At what biaxial strain in the (100) plane does the volume per atom of HfSn3O8 (Cmmm) come to 11.98 Å³, within a tolerance of 0.02 Å³? Calculations with PBEsol in VASP are used to find out. For this question the available runs cover -2.25, -1.5, -0.75 and 0 % only.

Starting at 0 %, the calculation gives 12.27 Å³. Given that stretching a crystal usually gives it more volume, a result that is too high calls for a move toward −0.75 %. The run there gives 12.13 Å³. Taking a straight line through the previous two runs, the target falls at about −1.55 %, and the closest setting that can be used, −1.5 %, produces 11.99 Å³. With this the result falls inside the tolerance, so no further runs are needed.

Below, the same runs are set out one per row, following the order in which they were made.

| strain (%) | volume per atom (Å³) |
|---|---|
| 0 | 12.27 |
| −0.75 | 12.13 |
| −1.5 | 11.99 |